At which biaxial strain in its plane does the film height of PdPtAsI (single layer) come to 3.464 Å, within 0.009 Å? We run PBEsol calculations in GPAW to find out. We restrict the search to -1, 0, +1 and +2 %, since the setup allows runs at these settings only.

We start at 0 % and get 3.576 Å. Too high so far. To learn which way to go, we add a run at -1 %, which gives 3.643 Å. A linear estimate from the last two runs puts the target near +1.7 %. We run the nearest available setting, +2 %, and get 3.458 Å. This lies within the tolerance, and the search closes after three runs.

The table below lists all runs described above, in the order in which we made them.

| strain (%) | height (Å) |
|---|---|
| 0 | 3.576 |
| -1 | 3.643 |
| 2 | 3.458 |